Among 11 films that contain europium, one with a maximum atomic spin moment of 6.638 μB within 0.008 μB is sought. Candidates are calculated one after another using PBEsol in the unnamed code.

Values of mean nearest-neighbour distance for the candidates, obtained in earlier calculations, are collected in the table below.

```
candidate         crystal structure                     film  mean nearest-neighbour distance (Å)
Ba2Sr6Eu(10-11)                   –  10 Å, Eu at the surface                                3.974
Ce2Eu3O5(110)                     –   9 Å, Ce at the surface                                2.396
EuCd2As2(0001)                P-3m1                   21.3 Å                                2.747
Eu3Gd2O5(110)                     –   9 Å, Gd at the surface                                2.368
EuAl2GaAs(11-20)               P3m1                    4.2 Å                                2.616
Eu3Y2O5(110)                      –    9 Å, Y at the surface                                2.347
EuZn2P2(11-20)                P-3m1                    8.0 Å                                2.472
EuMnCoAs2(100)                I-4m2                    7.9 Å                                2.417
EuFe2As2(101)                I4/mmm                   11.0 Å                                2.415
EuO(110)                          –   9 Å, Eu at the surface                                2.379
EuB6(110)                     Pm-3m                   11.7 Å                                1.846
```

In earlier work on films that contain europium, crystals with a larger mean nearest-neighbour distance were mostly found to have a larger maximum atomic spin moment. The search uses this tendency to select candidates. For the first candidate, EuAl2GaAs(11-20), the calculation gives 6.761 μB. Since the result is too high, Eu3Gd2O5(110) is chosen next for its smaller mean nearest-neighbour distance (2.368 Å). Its calculation yields 6.778 μB. The calculation for Eu3Gd2O5(110) contradicts the rule of thumb, moving the result away from the target. Other factors besides the mean nearest-neighbour distance play a role, and the search continues. As the result exceeds the target, the next candidate has a smaller mean nearest-neighbour distance. This is EuB6(110), at 1.846 Å, which gives 6.638 μB. With its result inside the tolerance, this crystal is the one sought, and no further candidates are examined.